Calculations with SevenNet-0 in SevenNet were run for Zr2Hf3O10 (R-3m) to find the pressure giving a density of 8.934 g/cm³, within 0.030 g/cm³. Runs could be carried out only at 0, 4, 8, 12 and 16 GPa.

The search began with a run at 0 GPa and a result of 8.769 g/cm³. The result was too low, and it is known that pressure raises the density. The search therefore moved to 8 GPa, which gave 9.056 g/cm³. From the last two runs, a linear estimate placed the target near 4.6 GPa. We used the closest available setting, 4 GPa, and obtained 8.916 g/cm³. This met the requirement, and no further runs were made.